## Finding a crystal with the wanted volume per atom among crystals of space group I4/mmm

The question was which of 10 crystals of space group I4/mmm had a volume per atom of 14.8 Å³, within 0.3 Å³. I calculated the volume per atom for one candidate at a time with HSE06 in the unnamed plane-wave code.

For every candidate the mean atomic mass was already available, as listed below.

\begin{tabular}{lr}
\hline
candidate & mean atomic mass (u) \\
\hline
HfMo3N4 & 65 \\
AlCu2 & 51 \\
LaN2 & 56 \\
Cu3Ge & 66 \\
Al4Co2CuRu & 49 \\
AlAg2 & 81 \\
Zr3Sn & 98 \\
AlAu2 & 140 \\
MoGe2 & 80 \\
Ba2Fe2H2Se2O & 62 \\
\hline
\end{tabular}

Earlier results for crystals of space group I4/mmm showed that those with a higher mean atomic mass mostly had a larger volume per atom, so I used that to guide the choice. I started with AlAu2, which gave 16.4 Å³. Since the value was too high, I went for AlAg2, with a lower mean atomic mass of 81 u. It came out at 16.6 Å³. The step to AlAg2 led away from the target, against expectation, so the mean atomic mass did not tell the whole story. The search continued. Since the value was too high, I went for HfMo3N4, with a lower mean atomic mass of 65 u. It came out at 10.3 Å³. A linear estimate from the previous two results put the target at a mean atomic mass near 76 u. Next was MoGe2, whose mean atomic mass of 80 u was the closest left, and it came out at 14.8 Å³. Since that was close enough to 14.8 Å³, this crystal was the one sought.